A target volume per atom among crystals of three elements

This section looks for a crystal among 10 crystals of three elements whose volume per atom is 11.84 Å³, within 0.60 Å³. Candidates are calculated one after another with MACE-MPA-0 in MACE 0.3.16.

For each candidate, the table gives the mean atomic mass, which is known beforehand.

| candidate | mean atomic mass (u) |
|---|---|
| Fe7Co5Ni2 (Cmmm) | 57.4 |
| LiInSe2 (R-3m) | 69.9 |
| TiSnO3 (Imma) | 42.9 |
| W2MoN3 (P-6m2) | 84.3 |
| ZrHf3Se8 (Immm) | 104.9 |
| SrPd2Sb2 (I4/mmm) | 108.8 |
| MgZn3Se4 (Cm) | 67.0 |
| Zr3Sn3N8 (R3) | 53.0 |
| Co2PtSi6 (P-3m1) | 53.5 |
| ZnHgSe2 (P3m1) | 106.0 |

Earlier results for crystals of three elements show that those with a higher mean atomic mass mostly have a larger volume per atom. This guides the choice of candidates. The first candidate is Co2PtSi6, and its volume per atom comes out as 14.06 Å³. That is too high, so a crystal with a lower mean atomic mass comes next: TiSnO3, with 42.9 u. It gives 12.39 Å³. The search ends here, since this crystal meets the target of 11.84 Å³.